### Finding the pressure that gives SiPbSb2 (R3m) a chosen lattice parameter a

This section looks for the pressure at which SiPbSb2 (R3m) has a lattice parameter a of 3.7553 Å. A deviation of 0.0100 Å is allowed. The calculations use rev-vdW-DF2 in VASP 6.6.1. The calculations can only be done at 0, 1, 2 and 4 GPa.

The first run, at 2 GPa, gives 3.7165 Å.
So far the result is too low. Since pressure usually shortens the lattice parameters, the next setting should be 1 GPa. The run with 1 GPa gives 3.7509 Å.
The result matches 3.7553 Å within the tolerance. So the search stops after two runs.